Screening of crystals that contain indium for a target maximum zone-centre phonon frequency without LO shift

The question was which of 13 crystals that contain indium would reach a maximum zone-centre phonon frequency without LO shift of 693 cm⁻¹, to within 10 cm⁻¹. To answer it, the maximum zone-centre phonon frequency without LO shift was calculated for one candidate after another with PBE, using VASP 6.6.1.

From earlier calculations, the mean nearest-neighbour distance of every candidate was already known. These values are listed below.

\begin{tabular}{lrr}
\hline
candidate & structure & mean nearest-neighbour distance (Å) \\
\hline
Sc2GaInN4 & P-42m & 2.0559 \\
In2CO & P3m1 & 2.2124 \\
Al2GaInP4 & P-42m & 2.4139 \\
Al2InSb2As & Cm & 2.5999 \\
GaInCu2O4 & Pmma & 1.9214 \\
Al3InAs2P2 & Pm & 2.4469 \\
In2CdS4 & spinel & 2.5954 \\
Y3In2N5 & R-3m & 2.4067 \\
AlIn3N4 & Cmmm & 2.2090 \\
AlGaIn2O6 & R3 & 1.9759 \\
Ga2In3Sb2As3 & R3m & 2.6313 \\
LiIn & Fd-3m & 2.9868 \\
ScAlIn2N4 & Cm & 2.0204 \\
\hline
\end{tabular}

Earlier results for crystals that contain indium showed that those with a larger mean nearest-neighbour distance mostly had a lower maximum zone-centre phonon frequency without LO shift, and this was used to guide the choice of candidates.

I started with Y3In2N5, which gave 553 cm⁻¹. This was too low, so a crystal with a smaller mean nearest-neighbour distance was chosen next: Sc2GaInN4, whose mean nearest-neighbour distance was 2.0559 Å. It gave 620 cm⁻¹. The value was too low. The next candidate therefore had a smaller mean nearest-neighbour distance: GaInCu2O4, with 1.9214 Å, which gave 693 cm⁻¹. This identified the crystal that had been sought, so no more candidates were checked.